## A worked example: setting the volume per atom of CuS2 (Pa-3) through the strain along [111] under uniaxial stress

We wish to determine the strain along [111] under uniaxial stress that brings the volume per atom of CuS2 (Pa-3) to 15.93 Å³, to within 0.01 Å³. The calculations are made in VASP with r2SCAN. It should be kept in mind that runs are possible at -3, -2, -1 and 0 % and at no other settings.

Our starting point is -1 %, which gives 16.04 Å³. Our result is too high, and we use what is known to decide the next step. As stretching a crystal usually gives it more volume, the appropriate setting is -3 %. With it we obtain 15.90 Å³.

The runs at -3 % and -1 % lie on either side of the target. We therefore choose -2 %, which lies between them, and obtain 15.97 Å³. The results for -3 % and -2 % bracket the target of 15.93 Å³, and there is no setting between them. Neither result lies within the tolerance. The best we can report is -3 %, which gives 15.90 Å³, together with a linear estimate of about -2.6 % for the setting that would meet the target.